**A target minimum direct gap among crystals that contain gallium**

Among 12 crystals that contain gallium I want to find one with a minimum direct gap of 2.0 eV, within 0.1 eV. The minimum direct gap is computed with LDA in CP2K for one candidate after another. I should add that the structures themselves were relaxed earlier with PBEsol, not with the method used for these values. Each candidate comes with a known mean atomic mass, given in this table.

| candidate | structure | mean atomic mass (u) |
|---|---|---|
| AlGa3O6 | R32 | 33.21 |
| ScAlGa2N4 | Pm | 33.43 |
| Al5GaN6 | P3m1 | 24.06 |
| Sc2AlGa2N5 | I-4m2 | 32.64 |
| AlGa2SbAs2 | Pmn2_1 | 73.01 |
| Sc2GaN3 | Immm | 33.61 |
| GaAlN2 | P4/nmm | 31.18 |
| Zn2GaAgO4 | P2/m | 46.54 |
| ScGaN2 | P-3m1 | 35.67 |
| Ga3InO6 | Pc | 42.00 |
| Ga5InN6 | C2/m | 45.62 |
| ScAlGaInO6 | R3 | 35.25 |

Earlier results tell me that, for crystals that contain gallium, the minimum direct gap mostly goes down when the mean atomic mass goes up. This guides which candidate I try next.

Starting with AlGa2SbAs2, I get 0.4 eV. The result is too low. The next candidate should have a lower mean atomic mass, so I take Zn2GaAgO4, with 46.54 u, and obtain 0.9 eV. Since the value lies below the target, I choose a crystal with a lower mean atomic mass. This is Sc2GaN3 (33.61 u), which gives 1.6 eV. A linear estimate from the last two runs gives a mean atomic mass of about 26.22 u. The closest candidate still available is Al5GaN6, at 24.06 u, and it comes out at 3.5 eV. From a linear estimate based on the last two results, the target should lie near a mean atomic mass of 31.60 u. The closest remaining candidate is GaAlN2 (31.18 u). It gives 2.0 eV. The result lies within the tolerance of the target, which makes this the crystal I wanted.